# Pressure as a handle on the volume per atom of LaP (rock salt)

What we want is the pressure at which LaP (rock salt) has a volume per atom of 26.11 Å³, give or take 0.10 Å³. To find it, we run PBEsol calculations in Quantum ESPRESSO 7.5. Our options for the calculation are 0, 2, 4, 6 and 8 GPa. Any answer has to be one of these.

At 0 GPa, the first calculation comes out at 26.71 Å³. We are too high at this point. The physics helps here: pressure lowers the volume per atom. So we move to 2 GPa, and that gives 26.06 Å³. Here the result is inside the tolerance, and the search is done after two runs.